**Matching a wanted density of states near the Fermi level within a set of films that contain tantalum**

Among 13 films that contain tantalum, one with a density of states near the Fermi level of 1.228 states/eV per atom, within 0.040 states/eV per atom, is sought. Calculations with PBE in VASP are run one candidate at a time.

We start from known values of the mean nearest-neighbour distance. Earlier calculations give them for all candidates, as listed below.

| candidate | crystal structure | film | mean nearest-neighbour distance (Å) |
|---|---|---|---|
| TaC(11-20) | WC type | 6.1 Å | 2.1226 |
| Ta5V2N7(11-20) | – | 10 Å, V at the surface | 2.1378 |
| ZrTa4C5(010) | Immm | 6.8 Å | 2.1845 |
| Ta3Nb2N5(10-10) | – | 8 Å, Nb at the surface | 2.0922 |
| TiTa2C3(010) | Immm | 8.9 Å | 2.1317 |
| TaAl(10-10) | R-3m | 6.8 Å | 2.7747 |
| TaNb3(110) | Fm-3m | 4.7 Å | 2.7069 |
| Ta2MoC3(001) | – | 13 Å, Mo at the surface | 2.1655 |
| TaSi2(100) | I4/mmm | 9.8 Å | 2.6125 |
| Ta4N5(001) | I4/m | 6.4 Å | 2.0684 |
| Ta2Mo(001) | Fmmm | 13.6 Å | 2.7029 |
| TaAl3(100) | I4/mmm | 7.7 Å | 2.7128 |
| TiTa2Mo3(100) | – | 10 Å, Ti at the surface | 2.6950 |

We choose candidates using a trend in earlier results for films that contain tantalum. In these, the density of states near the Fermi level is mostly higher when the mean nearest-neighbour distance is larger.

The first candidate is TaC(11-20). Its density of states near the Fermi level comes out at 0.501 states/eV per atom. Too low. A crystal with a larger mean nearest-neighbour distance is next. TiTa2Mo3(100) has 2.6950 Å and gives 1.245 states/eV per atom. This is the crystal we were looking for. No more candidates are needed.